Here is our question. Which of 11 crystals that contain oxygen has a density of 8.76 g/cm³, within 0.30 g/cm³? We calculate the density for one candidate at a time, using r2SCAN in the unnamed plane-wave code. Each candidate has a known mean atomic mass. The following table lists them.

| candidate | structure | mean atomic mass (u) |
|---|---|---|
| HfO2 | P2_1/c | 70 |
| CsOH | Cmc2_1 | 50 |
| TiO2 | anatase | 27 |
| WO | NiAs type | 100 |
| SnO2 | fluorite | 50 |
| RbMgSbO3 | Cm | 47 |
| KScMo2O8 | P-3m1 | 34 |
| HfSnO4 | P-4m2 | 60 |
| MgO | P6_3mc | 20 |
| LaAlO3 | R-3c | 43 |
| Al2O3 | R-3c | 20 |

The mean atomic mass is a good guide here. For crystals that contain oxygen, earlier results show that a higher mean atomic mass mostly means a higher density. We choose candidates with this in mind.

Let us begin with Al2O3. Its density is 3.98 g/cm³. The result is below what we want. We turn to CsOH, which has a higher mean atomic mass of 50 u. Its calculation gives 4.47 g/cm³. This falls short of the target. Next we look for a higher mean atomic mass. We take HfSnO4, whose mean atomic mass is 60 u. It yields 8.84 g/cm³. The target is reached with HfSnO4. Its calculated value is 8.84 g/cm³. We used three runs in total.